## Finding the strain along [001] under uniaxial stress that gives MnFeCo5Pt (Pmmm) a chosen mean nearest-neighbour distance

The task is to find the strain along [001] under uniaxial stress at which MnFeCo5Pt (Pmmm) has a mean nearest-neighbour distance of 2.447 Å, give or take 0.001 Å. We use SevenNet-0 in SevenNet and try one setting after another. Only -3.6, -2.4, -1.2 and 0 % are available as settings for the runs, and any answer must be chosen from among them.

At 0 %, the starting point of the search, the result is 2.468 Å. With a value that is too high, we can use what physics tells us to pick the next setting. In this case stretching a crystal usually moves its atoms apart, which points toward −2.4 %, and that setting gives 2.457 Å. The last two runs define a straight line that crosses the target at around −4.6 %. At −3.6 %, the closest setting to that, the result is 2.446 Å. We have found the setting we were looking for: −3.6 % gives 2.446 Å, which meets the target of 2.447 Å after three runs.

For reference, here are all of these runs again, in the order they were made.

```
strain (%)  mean nearest-neighbour distance (Å)
0                                         2.468
−2.4                                      2.457
−3.6                                      2.446
```